For Mo (bcc), the pressure giving a Young's modulus of 324.81 GPa, to within 1.00 GPa, was sought through a series of calculations with PBE in VASP. The runs were restricted to the following settings: 0, 2.5, 5 and 7.5 GPa.

The first run, at 0 GPa, gave 306.47 GPa. The value from the first run was too low, and that run had already used a setting at the limit of the range. This left settings on one side only. The run with 2.5 GPa gave 315.65 GPa.

A linear estimate from the last two runs gave about 5.0 GPa, and the calculation was therefore made at 5 GPa, the nearest setting, yielding 324.53 GPa. With this value inside the tolerance, the search was complete after three runs.